**Biaxial strain in the (001) plane as a control on the band gap of Ta2SbAsO8 (P1)**

My aim in this section is to find the biaxial strain in the (001) plane at which Ta2SbAsO8 (P1) attains a band gap of 2.422 eV, to within 0.004 eV. The calculations were done with WC, using Quantum ESPRESSO 7.5. I did not relax the structures with the method used for the properties but beforehand, with r2SCAN. The available data are limited to the settings -1.5, -0.75, 0, +0.75 and +1.5 %.

The first run, at 0 %, gives 2.466 eV. The result exceeds the target. To learn which way to proceed, I ran a second calculation at +1.5 %, with the result 2.507 eV. Drawing a straight line through the two most recent points, I expect the target at about −1.61 %. The nearest setting I can use is −1.5 %, giving 2.425 eV. The result falls within the tolerance, and three runs were enough to reach it.